Finding a crystal with a set density among crystals of space group Pm-3m

This brief looks among 11 crystals of space group Pm-3m for one with a density of 4.78 g/cm³, with a tolerance of 0.20 g/cm³. Runs use PBE in VASP, one candidate at a time.

The mean atomic mass is already known for each candidate, as listed below.

```
candidate,mean atomic mass (u)
Cs3LuO3,88.81
Si4Sn,46.21
Ta2H3,72.98
Al4Cl,28.68
InP,72.90
Ti3PtGe,82.26
Mn,54.94
GeSn3Se,101.55
Sr3Cl4,57.81
ZnSe7,77.27
Ca4Pt3,106.51
```

I rely on a trend from earlier results for crystals of space group Pm-3m: those whose mean atomic mass is higher mostly have a density that is higher. The search begins with Al4Cl, with a density of 1.82 g/cm³. That is too low, so I turn to a crystal with a higher mean atomic mass: Si4Sn, at 46.21 u. It gives 2.88 g/cm³. Drawing a straight line through the last two points, I expect the target at a mean atomic mass of roughly 77.63 u. I pick ZnSe7 (77.27 u) and get 5.87 g/cm³. Fitting a straight line to the last two results gives a mean atomic mass of about 65.95 u. The nearest candidate left is InP, at 72.90 u, which gives 4.79 g/cm³. This crystal meets the target, which ends the search after four runs.